This example asks at which biaxial strain in the (001) plane the phonon-limited electron mobility at 300 K in the strained plane of AlGaSbAs (Pmm2) equals 1861.08 cm²/(V s), to within 6.00 cm²/(V s). We answer it by calculations in VASP with r2SCAN. The mobility also draws on other calculations: HSE06 bands from VASP, and GGA electron–phonon couplings from Quantum ESPRESSO. Calculations are available only at the following settings: -2.4, -1.6, -0.8 and 0 %.

At 0 %, the first calculation gives 1843.60 cm²/(V s).

Since the first run already sat at one end of the range of settings and its value was too low, the remaining candidates all lie on one side of it. Of these, -0.8 % comes next, and it gives 1871.90 cm²/(V s). Neither -0.8 % nor 0 % reaches 1861.08 cm²/(V s) within the tolerance, although the target lies between their results and no setting lies between them. We therefore report -0.8 %, with 1871.90 cm²/(V s), as the closest. Linear interpolation suggests the target would be met at about -0.49 %.